**Finding the share of Cl replaced by Br at which AgCl (rock salt) reaches a target mean nearest-neighbour distance**

We seek the share of Cl replaced by Br at which the mean nearest-neighbour distance of AgCl (rock salt) reaches 2.8403 Å within 0.0030 Å, using calculations with PBE in VASP. Runs exist for 0, 25, 50, 75 and 100 % and for no other setting.

We start at 0 %, which gives 2.8026 Å. The first run, at the limit of the available settings, gave too low a value. Only the settings on one side are left, and 25 % is tried next: 2.8346 Å.

The last step went the right way but not far enough, so the next run is at 50 %, further on. It gives 2.8499 Å. No setting meets the tolerance. The target 2.8403 Å lies between the results for the neighbouring settings 25 % and 50 %, and neither is close enough. The closest is 25 %, with 2.8346 Å. Linear interpolation reaches the target at about 34 %.